Using VASP with r2SCAN, we calculate the minimum direct gap of 12 crystals of space group Pa-3 one by one until one comes to 3.8 eV, within 0.2 eV. For each candidate, the volume per atom is known from earlier calculations and is shown below.

```
candidate	volume per atom (Å³)
GeO2	8.656
AlAs	21.143
SnSe2O6	15.491
OsS2	14.986
MgH2	9.065
SiO2	7.316
MgF2	9.911
RuSe2	17.743
MgTe2	29.543
AlSb	27.067
PtN2	9.381
BaO2	19.030
```

For crystals of space group Pa-3, earlier results link a larger volume per atom to a smaller minimum direct gap in most cases. Candidates are picked with this in mind.

The first candidate is SiO2, and its minimum direct gap comes out as 5.4 eV. This is too high, so the next candidate has a larger volume per atom: MgF2, with 9.911 Å³. It gives 8.1 eV. MgF2 did not follow the expected trend: its result lies further from the target. Other factors besides the volume per atom matter, and the search continues. To bring the value down, the next candidate has a larger volume per atom. This is AlAs at 21.143 Å³, giving 0.8 eV. From the last two results, a linear estimate points to a volume per atom of roughly 16.527 Å³. Among those left, SnSe2O6 is closest with 15.491 Å³. It returns 3.8 eV. With 3.8 eV, SnSe2O6 reaches the target of 3.8 eV after four runs.